Matching a target volume per atom of TiSnPb2O6 (Pmm2) through adjustment of the strain along [100] under uniaxial stress

The aim is to determine the strain along [100] under uniaxial stress at which the volume per atom of TiSnPb2O6 (Pmm2) reaches 13.918 Å³ to within 0.005 Å³. The question is addressed through calculations with PBE in the unnamed code. Runs were possible at -0.5, 0, +0.5 and +1 % only, and the discussion below is confined to these settings.

A first run is made at +0.5 %, yielding 13.826 Å³.

The value lies below the target. To establish the direction of the dependence, the calculation is repeated at -0.5 %, where the result is 13.916 Å³. The deviation from the target is within the tolerance. The search is accordingly complete after two runs.